This section determines the pressure at which Si3N4 (P6_3/m) has a volume per atom of 10.61 Å³, to within 0.02 Å³, using PET-OMat-S calculations in UPET 0.3.1. I could run the calculations only at the following settings: 0, 2, 4 and 8 GPa.

My first calculation was made at 8 GPa and gave 10.28 Å³. It is known that pressure lowers the volume per atom. Because the current value was too low, this pointed to 2 GPa as the next setting, and the run there gave 10.53 Å³.

From a straight line through the previous two runs, I estimated about 0.1 GPa. The nearest setting available was 0 GPa, where the value came out as 10.62 Å³. The result meets the target of 10.61 Å³ within the tolerance, which ended the search after three runs.